### Locating the pressure that yields a desired lattice parameter b for Ta3Ru5W2 (P2/m)

The aim is a lattice parameter b of 2.978 Å (tolerance 0.003 Å) for Ta3Ru5W2 (P2/m), to be reached by varying the pressure. Calculations use PBE in GPAW. No setting other than 0, 4, 8, 12 and 16 GPa can be sampled.

At 0 GPa, the initial calculation yields 2.999 Å. The value obtained so far is too high. It is known that pressure usually shortens the lattice parameters, so the search moves to 4 GPa and obtains 2.984 Å. The last step went in the right direction but not far enough, so 8 GPa is next. It gives 2.970 Å. The target of 2.978 Å is bracketed by the neighbouring settings 4 GPa and 8 GPa, and no setting lies in between. Of the two, 4 GPa comes closer with 2.984 Å, still outside the tolerance. Linear interpolation suggests about 5.7 GPa.